The aim is to find the pressure that brings the density of states at the Fermi level of WAsI (P-6m2) to 0.713 states/eV per atom, within 0.004 states/eV per atom. This is done by a sequence of calculations with LDA in SIESTA. The settings open to calculation are restricted to 0, 1, 2 and 4 GPa.

A first calculation is made at 0 GPa, giving 0.800 states/eV per atom. A value that is too high was obtained in the first run, which used the end point of the range of settings. The remaining settings all lie on one side of it, and 1 GPa is taken next. It gives 0.773 states/eV per atom. A linear estimate from the last two runs places the target at about 3.2 GPa. The run is therefore made at 4 GPa, the nearest available setting, and yields 0.714 states/eV per atom. The tolerance is thereby met, and no further runs are needed.